Which of 8 crystals that contain cadmium has a band gap of 1.74 eV, within 0.05 eV? I calculate the band gap with RPBE+D3 in VASP, one candidate at a time. All calculations start from structures relaxed with another method, PBE. The following table gives the known mean atomic mass of every candidate.

| candidate | structure | mean atomic mass (u) |
|---|---|---|
| Cd5Se2S3 | Cm | 81.6 |
| BaCd2As2 | P-3m1 | 102.4 |
| CdS | zinc blende | 72.2 |
| CaZnCd | Ima2 | 72.6 |
| BaCd2P2 | P-3m1 | 84.8 |
| CdTe | wurtzite | 120.0 |
| BaCd2Sb2 | P-3m1 | 121.1 |
| Mg2CdO3 | Immm | 34.8 |

In earlier results for crystals that contain cadmium, the mean atomic mass and the band gap mostly move in opposite directions: a higher mean atomic mass usually means a smaller band gap. I let this guide the search. The first candidate is CdTe, and its band gap comes out as 0.76 eV. Since the value is too low, I move to CaZnCd, whose mean atomic mass is lower at 72.6 u. The result is 0.00 eV. The rule of thumb fails for CaZnCd, whose result moved away from the target. Clearly mean atomic mass does not decide everything. I continue. I need a higher value, so I go to a crystal with a lower mean atomic mass. For Mg2CdO3, with 34.8 u, I get 1.72 eV. So this crystal is the one I wanted, and I stop here.